Which pressure brings the band gap of BaF2 (fluorite) to 9.771 eV, give or take 0.020 eV? The calculations below, done with G0W0@PBEsol in VASP, settle it. All calculations start from structures already relaxed with PBEsol. The available runs are at 0, 2, 4, 6 and 8 GPa, and computing at any other setting was not possible.

At 4 GPa, the first calculation comes out at 9.959 eV.
That is too high, and one run doesn't show which way to go, so the second run is at 8 GPa. It gives 10.103 eV.
From a linear estimate through the last two runs, the target should be near -1.2 GPa. The closest available setting, 0 GPa, gives 9.775 eV.
That matches 9.771 eV within tolerance, so the search is done.